### A search among crystals of space group P3m1 for a given effective electron mass

The search covers 11 crystals of space group P3m1, with an effective electron mass of 0.215 mₑ, within 0.030 mₑ, as the aim. One candidate at a time is calculated with PBEsol in VASP.

Earlier calculations give the band gap of each candidate, as listed in the table below.

\begin{tabular}{lr}
\hline
candidate & band gap (eV) \\
\hline
Y2AlGa3N6 & 1.044 \\
ScAl4BN6 & 2.332 \\
ZnSnSeS & 0.660 \\
LuYSc2O6 & 3.625 \\
MgZn3Te2Se2 & 0.395 \\
MgZn2HgS4 & 0.966 \\
Mg3CdSeS3 & 2.062 \\
Mg2HgS3 & 1.054 \\
SrAlSiH & 0.411 \\
Mg3ZnSe4 & 1.867 \\
ScAlO3 & 3.510 \\
\hline
\end{tabular}

Among crystals of space group P3m1, a larger band gap has mostly come with a larger effective electron mass in earlier results, which guides the selection. Starting with Mg2HgS3, the result is 0.154 mₑ. The result is too low, which points to a larger band gap. The next candidate is therefore Mg3CdSeS3, with a band gap of 2.062 eV, and it gives 0.210 mₑ. This crystal matches the target, and the search ends here.